Finding the share of Sn replaced by Hf that gives SnSeS (single layer) a chosen lattice parameter a

Let us ask at what share of Sn replaced by Hf the lattice parameter a of SnSeS (single layer) equals 3.6461 Å, allowing a tolerance of 0.0040 Å. The answer comes from calculations with PET-OMAD-S, made in UPET. For this question the available settings are 0, 33.3, 66.7 and 100 %, and the answer must be drawn from among them.

Starting at 66.7 %, we find 3.6614 Å. Since the value is too high and a single run gives no direction, a further run follows at 33.3 %. It gives 3.6930 Å. Turning round after a step in the wrong direction, we try 100 % and find 3.6464 Å. This lies within the tolerance of the target, so the search ends after three runs.